The question is at which biaxial strain in the (001) plane the band gap of Zn2SiGeN4 (P2_1) reaches 2.4 eV, within 0.1 eV. Calculations with vdW-DF-cx in SIESTA answer it. The structures used here were not relaxed with the same method. Their relaxation had been done with PBEsol. We can run calculations at the following settings only: -3, -1.5, 0, +1.5 and +3 %.

The first run is at 0 %. It gives 2.9 eV. The first value lies above the target. One run cannot tell which way to move. A second run at +1.5 % gives 2.7 eV. The last two runs define a straight line. That line meets the target at about +3.8 %. The next run is at the nearest available setting, +3 %, and gives 2.4 eV. The result lies within the tolerance. The search took three runs in total.

The table below gives each run in turn. The sequence matches the order of the work.

| strain (%) | band gap (eV) |
|---|---|
| 0 | 2.9 |
| 1.5 | 2.7 |
| 3 | 2.4 |